A search over the biaxial strain in the (001) plane for the density of Ti3Nb2VN6 (Amm2)

This section determines the biaxial strain in the (001) plane for which Ti3Nb2VN6 (Amm2) attains a density of 6.39 g/cm³, to within 0.02 g/cm³, using PBE calculations in VASP 6.6.1. The calculations are possible at the settings -1.5, 0, +1.5 and +3 % and at no others.

The first calculation, at 0 %, gives 6.54 g/cm³. Stretching a crystal usually lowers its density, as is known from physics. With the current value too high, this fixes the side on which the next setting lies, and +1.5 % was therefore run. Its result was 6.40 g/cm³. This result lies close enough to the target, so no further runs are needed.